Calculations with SevenNet-l3i5 in SevenNet 0.13.0 are used to determine the biaxial strain in the (100) plane at which FeMoB2 (Pmc2_1) has a density of 7.546 g/cm³, to within 0.020 g/cm³. Calculations are available only at the following settings: -2, -1, 0, +1 and +2 %.

A first calculation at +2 % gives a value of 7.513 g/cm³.

The current value is too low, and the physics offers a clear guide here: stretching a crystal usually lowers its density. Following this, the search turns to +1 %, where the value is 7.589 g/cm³.

The settings +1 % and +2 % are neighbours in the available range, and the target of 7.546 g/cm³ lies between their results, yet neither result falls within the tolerance. The closest is +2 %, with 7.513 g/cm³. A straight line between the two results would reach the target at about +1.6 %.